Finding the pressure that gives Al3Ga5As8 (Cm) a target band gap

For Al3Ga5As8 (Cm), find the pressure that gives a band gap of 0.774 eV, to within 0.010 eV. You compute each setting with PBEsol in GPAW. Only the settings 0, 2, 4 and 8 GPa are available for runs.

Run one uses 8 GPa and returns 1.063 eV. The first value is too high, and the setting behind it already lies at the edge of the range. The remaining candidates all lie on one side, and 2 GPa comes next. It yields 0.908 eV. Still short of the target, you push on to 0 GPa. The result is 0.769 eV. With this result the search is complete. Exactly 0.774 eV corresponds to about 0.07 GPa, interpolated between the runs.

All runs from the steps above appear in the next table, in the order in which they were made.

| pressure (GPa) | band gap (eV) |
|---|---|
| 8 | 1.063 |
| 2 | 0.908 |
| 0 | 0.769 |